Calculations with PBE in SIESTA are used to track down the pressure at which the volume per atom of Ti (bcc) comes to 16.53 Å³, allowing a margin of 0.04 Å³. Because runs can only be performed at 0, 1.5, 3 and 6 GPa, the question comes down to choosing among these settings.

A first calculation at 0 GPa yields 17.34 Å³. It is known that pressure lowers the volume per atom. Since the value found so far is too high, the search shifts accordingly to 1.5 GPa, where the result is 17.11 Å³. A straight line through the last two runs reaches the target at about 5.3 GPa. The nearest available setting is 6 GPa, which gives 16.51 Å³. That is within the tolerance, so the search ends there, after three runs.